## Which of the crystals that contain tin has the wanted formation energy

Our goal is a formation energy of -1.5754 eV/atom, within 0.0800 eV/atom, among 11 crystals that contain tin. We run PBEsol in Quantum ESPRESSO on one candidate at a time. From earlier calculations we already know the mean nearest-neighbour distance of every candidate. The values are collected here:

| candidate | structure | mean nearest-neighbour distance (Å) |
|---|---|---|
| Ba3RuSn2O9 | P-3m1 | 2.1946 |
| Na2SrSnS4 | I-42m | 2.5572 |
| AuPdSn8 | C222 | 2.7948 |
| CsRbSnI5Br | Imm2 | 3.0685 |
| Ag3Au3Sn2 | R3m | 2.8604 |
| ZrSnS4 | I-4 | 2.4092 |
| Si3Sn | Fm-3m | 2.8351 |
| Cu2HgSnSe4 | I-42m | 2.4499 |
| Sr2TiSnO6 | I4/m | 2.0868 |
| Sn4SeSO6 | R3m | 2.1925 |
| Zr10Sn7 | P-31m | 2.8793 |

The choice is guided by what earlier results show for crystals that contain tin: where the mean nearest-neighbour distance is larger, the formation energy is mostly higher as well.

For ZrSnS4, the first crystal we try, the result is -0.7365 eV/atom. To bring the result down, we choose Sn4SeSO6, whose mean nearest-neighbour distance of 2.1925 Å is smaller. Its result is -1.2553 eV/atom. We are above the target. The next crystal, Sr2TiSnO6, has a smaller mean nearest-neighbour distance (2.0868 Å) and gives -2.7956 eV/atom. The search stops here with no hit. Judging from the results and the selection rule, the mean nearest-neighbour distance of the wanted crystal should lie between 2.0868 Å and 2.1925 Å, and no candidate left on the list has a mean nearest-neighbour distance in that window. For reference, the nearest value came from Sn4SeSO6: -1.2553 eV/atom.